The goal is a crystal with a volume per atom of 13.780 Å³, within 0.500 Å³. The candidates are 9 crystals that contain hafnium. We compute them one after another with r2SCAN in the unnamed code.

The table below lists the known mean atomic mass of each candidate.

```
candidate,structure,mean atomic mass (u)
HfTiV2O8,Cm,38.02
HfTi5W2C8,C2/m,55.10
HfTiTe2,P-62m,120.39
Zr2HfTiO8,P-4m2,44.73
KLaHf2O6,I-42m,63.10
HfTiNb2O8,Cm,45.01
HfTiSiGe,Cmm2,81.77
HfTi2Te3,P-62c,109.50
ZrHfSiN3,I4mm,56.64
```

In earlier results for crystals that contain hafnium, a higher mean atomic mass usually accompanies a larger volume per atom. Candidates are chosen with this in mind.

1. HfTiTe2 is calculated first. The result is 22.520 Å³.
2. The value lies above the target, so we move to a lower mean atomic mass. KLaHf2O6 has 63.10 u and gives 13.633 Å³.

This lies within the tolerance, so this crystal is the one looked for.